We want to find the strain along [111] under uniaxial stress at which the volume per atom of Cs2PdF6 (Fm-3m) comes to 20.082 Å³, to within 0.020 Å³, and use r2SCAN calculations in VASP 6.6.1 for this purpose. Runs exist for -2, -1, 0, +1 and +2 % and for no other settings, so the question has to be answered on this grid.

The search begins at 0 %, where the value is 20.149 Å³. As stretching a crystal usually gives it more volume, and the present value is too high, the search moves towards -2 %. With this setting we obtain 20.003 Å³.

Drawing a straight line through the last two results, we expect the target near -0.9 %. We run the closest available setting, -1 %, and obtain 20.070 Å³. This is within the tolerance of the target, so the search ends here.